# Finding the share of Co replaced by Ni that gives Al3Co2 (P-3m1) a set volume per atom

Which share of Co replaced by Ni gives Al3Co2 (P-3m1) a volume per atom of 13.483 Å³, within 0.009 Å³? Runs with r2SCAN in VASP settle it. You can run the calculation at 0, 33.3, 50, 83.3 and 100 %, but at no other setting.

A first calculation at 50 % yields 13.399 Å³. The value falls short of the target. To find the direction, a second run is made at 0 %. It gives 13.315 Å³. The value moved away from the target, so we turn around and try 83.3 %, which gives 13.461 Å³. The linear estimate from the last two runs is about 96 %, so the next run is at 100 %, the closest available setting: 13.488 Å³. The result is close enough to 13.483 Å³, and the search ends here.